# Matching a set elastic constant C33 within crystals that contain calcium

Which of the 13 crystals that contain calcium reaches an elastic constant C33 of 41.89 GPa, within 10.00 GPa, follows from calculations with SevenNet-0 in SevenNet 0.13.0, run for one candidate at a time.

The following table gives the mean nearest-neighbour distance of each candidate from earlier calculations.

| candidate | structure | mean nearest-neighbour distance (Å) |
|---|---|---|
| CaMg2Sn2S5 | I4/mmm | 2.64 |
| CaMnS2 | R3m | 2.49 |
| Ca2TiSnO6 | P4/mmm | 2.13 |
| Ca2NF | P-3m1 | 2.46 |
| CaZr4O8 | R-3m | 2.19 |
| Na2CaSiO4 | I-42m | 1.91 |
| Ca2TaSnO6 | P4/mmm | 2.19 |
| Ca2PbCl6 | P-3m1 | 2.91 |
| SrCaSn2O6 | P4/mmm | 2.21 |
| Ca2MgAsN | P4/mmm | 2.45 |
| Sr2CaO3 | P-3m1 | 2.53 |
| SrCaNF | R3m | 2.53 |
| Ca2LaSiP | P4mm | 2.89 |

In earlier results for crystals that contain calcium, the elastic constant C33 is mostly lower when the mean nearest-neighbour distance is larger. The candidates are chosen with this in mind. SrCaSn2O6 comes first and gives 273.16 GPa. Since the value lies above the target, the search picks Ca2PbCl6, whose mean nearest-neighbour distance of 2.91 Å is larger. It gives 45.46 GPa. This crystal is the one the search looks for, so the search stops here.